### Finding the pressure that gives Ti3WSi4 (Pmm2) a chosen volume per atom

At which pressure does the volume per atom of Ti3WSi4 (Pmm2) reach 13.99 Å³, within 0.03 Å³? Calculations with PBEsol in VASP 6.6.1 answer this. The choice is limited to 0, 2, 4, 6 and 8 GPa, since runs are possible only there.

Starting at 0 GPa, the value is 14.48 Å³. The value so far is too high. Since pressure lowers the volume per atom, the next setting is 2 GPa, which gives 14.31 Å³. A straight line through the last two runs reaches the target at about 5.8 GPa. The nearest available setting, 6 GPa, gives 13.98 Å³. That is close enough to 13.99 Å³. The search needed three runs in all.

Below, each run appears in the order in which it was made.

```
pressure (GPa)	volume per atom (Å³)
0	14.48
2	14.31
6	13.98
```